For Sr2TiSnO6 (I4/m), we look for the pressure at which the change in volume per atom equals −4.04 % within a tolerance of 0.10 %. The answer is found by running LDA calculations in SIESTA at several settings. The settings available for runs are 2, 4, 6 and 8 GPa, and each run uses exactly one of them.

At 2 GPa, the starting point, the calculation yields −1.07 %.
The search began at one end of the settings, where the result turned out too high. Only one direction was left open after that, and the following run, at 6 GPa, gave −3.06 %.
Drawing a straight line through the two most recent results puts the target at about 8.0 GPa. The closest setting that can be used is 8 GPa, which gives −3.98 %.
This meets the target of −4.04 % within the tolerance, and the search stopped after three runs in total.